# Searching films that contain strontium for a wanted ionisation energy

The question: which of 11 films that contain strontium has an ionisation energy of 7.0 eV, within 0.1 eV? The ionisation energy is calculated with PBE in VASP 6.6.1, one candidate at a time. The crystal structures were relaxed beforehand with PBEsol. The band gap of every candidate is known from earlier calculations. Here they are.

```
candidate	crystal structure	film	band gap (eV)
SrTe(110)	rock salt	14.0 Å	1.5
Sr2Si(010)	Pnma	10.2 Å	0.2
Sr2ZnWO6(010)	P2_1/c	11.2 Å	2.2
SrPbTe2(110)	–	9 Å, Pb at the surface	0.8
BaSr4O5(010)	Immm	10.4 Å	2.3
BaSrCl4(101)	P4/mmm	8.2 Å	5.2
SrMg2Bi2(11-20)	P-3m1	9.6 Å	0.7
SrSnS3(010)	Pnma	3.9 Å	2.6
SrCaAl4Si4(11-20)	–	8 Å, Sr at the surface	0.3
SrZnNF(100)	P4/nmm	5.5 Å	0.7
SrHfO3(100)	I4/mcm	11.4 Å	4.0
```

We know something from earlier results. In films that contain strontium, the ionisation energy is mostly higher when the band gap is larger. The search uses this.

We calculate SrZnNF(100) first. Its ionisation energy is 3.5 eV.

We are below the target. We pick a crystal with a larger band gap. That is SrHfO3(100), with 4.0 eV, and it gives 6.0 eV.

The result is too low. BaSrCl4(101) has a larger band gap, namely 5.2 eV. It comes out at 7.1 eV.

This is the crystal we wanted. No further candidates are needed.